Calculations with PBEsol+D3 in GPAW are used to find which of 9 crystals of three elements has a band gap of 0.615 eV, within 0.090 eV. They are made for one candidate at a time. All crystal structures were first relaxed with a different method, namely PBE, and then used in these calculations.

The table below gives the mean atomic mass of each candidate, which is known beforehand.

```json
[
  {"candidate": "K8SeS3", "structure": "Pm-3m", "mean atomic mass (u)": 40.7},
  {"candidate": "LiBeSb", "structure": "P6_3/mmc", "mean atomic mass (u)": 45.9},
  {"candidate": "LiBeBi", "structure": "P6_3/mmc", "mean atomic mass (u)": 75.0},
  {"candidate": "LiBiO3", "structure": "R-3c", "mean atomic mass (u)": 52.8},
  {"candidate": "CdSnF6", "structure": "R-3", "mean atomic mass (u)": 43.1},
  {"candidate": "LiBiSe3", "structure": "R-3c", "mean atomic mass (u)": 90.6},
  {"candidate": "InCuSe2", "structure": "I-42d", "mean atomic mass (u)": 84.1},
  {"candidate": "LiBiS3", "structure": "R-3c", "mean atomic mass (u)": 62.4},
  {"candidate": "LiAuTe", "structure": "Fddd", "mean atomic mass (u)": 110.5}
]
```

For crystals of three elements, previous results indicate that the mean atomic mass and the band gap tend to move in opposite directions, those with a higher mean atomic mass mostly having a smaller band gap. We use this to pick candidates. The first candidate is LiBiS3, whose band gap comes out as 0.000 eV. Since the value is too low, the next candidate is LiBiO3, with a lower mean atomic mass of 52.8 u. Its result is 0.577 eV. Its result lies within the tolerance of the target, so this is the crystal sought, found after two runs.